### Matching a target elastic constant C44 within crystals of three elements

Calculations with MACE-MPA-0 in MACE are used, one candidate at a time, to find which of 12 crystals of three elements reaches an elastic constant C44 of 20 GPa, allowing 5 GPa.

For each candidate the volume per atom is already known from earlier calculations, and these values are collected in the following table.

| candidate | volume per atom (Å³) |
|---|---|
| Mn2TeSe (P-6m2) | 21.776 |
| FeRu2Sn (Heusler) | 15.195 |
| HfNbN2 (P4/mmm) | 11.350 |
| MnZnTe2 (P-3m1) | 24.546 |
| Li6NiCl8 (Fm-3m) | 18.165 |
| CoNi6Pt (P4/mmm) | 11.616 |
| Zr2TiN3 (P-3m1) | 11.363 |
| FeNi2Ir (Heusler) | 12.463 |
| TiTaNi4 (F-43m) | 12.818 |
| SrCaO2 (P-3m1) | 15.916 |
| GaInS3 (R32) | 20.689 |
| AlIn2As3 (P3m1) | 27.405 |

Among crystals of three elements, a larger volume per atom has generally gone together with a lower elastic constant C44 in earlier results, which helps to decide which candidate to try.

1. The search opens with SrCaO2, for which the result is 29 GPa.
2. That is too high, so a crystal with a larger volume per atom is chosen next: Li6NiCl8, whose volume per atom is 18.165 Å³. It gives 20 GPa.

With this the result falls inside the tolerance, which identifies the crystal that was looked for.